Using PET-MAD-S 1.6 in UPET 0.3.1, we search for the pressure at which the lattice parameter a of CaZrAg2Pb2 (P-62m) comes to 7.311 Å, allowing a deviation of 0.010 Å. The setting must come from the list 0, 2, 4 and 6 GPa, as these are the only values at which a run is possible.

We begin at 4 GPa and obtain 7.172 Å. So far the value is too low. Given that pressure usually shortens the lattice parameters, the search turns to 0 GPa, where the calculation yields 7.312 Å. The value falls within the tolerance, which concludes the search.